Our goal is a maximum zone-centre phonon frequency without LO shift of 318.35 cm⁻¹ for Rh2S3 (R-3c), within 2.00 cm⁻¹, and the setting we can change is the pressure. We find it by running MACE-MPA-0 calculations in MACE. Before we look for an answer, keep in mind that calculations can only be run at a fixed set of settings, namely 0, 1.5, 3 and 6 GPa.

We begin at 6 GPa. This first run gives 340.58 cm⁻¹.

A value that is too high at an extreme setting narrows the search a good deal: only the settings on one side are left. Following this, we move on to 3 GPa. The calculation gives 321.92 cm⁻¹.

The last step went the right way but not far enough, so the next run is at 1.5 GPa, further on. It gives 313.05 cm⁻¹.

Between 1.5 GPa and 3 GPa there is no further setting to try, and the target of 318.35 cm⁻¹ falls between their results. Since neither lies within the tolerance, no setting matches. Of the two, 3 GPa comes closest, giving 321.92 cm⁻¹. Joining the two results by a straight line, we would reach the target at about 2.4 GPa.